So for ZnTe (zinc blende), we're looking for the shear strain between [110] and [001] where the minimum direct gap comes out at 2.03 eV, within 0.01 eV. The runs are HSE06, done in VASP. The choices are 0, +1.12, +2.25 and +3.38 %. Those are the only settings we can run.

Let's begin at 0 %. We get 2.15 eV. Too high at the extreme setting. So we can drop that end and look only the other way. +2.25 % is next. The result is 2.07 eV. A linear estimate from the last two runs says about +3.4 %. Closest available is +3.38 %. It gives 2.03 eV. That is within the tolerance. We stop here.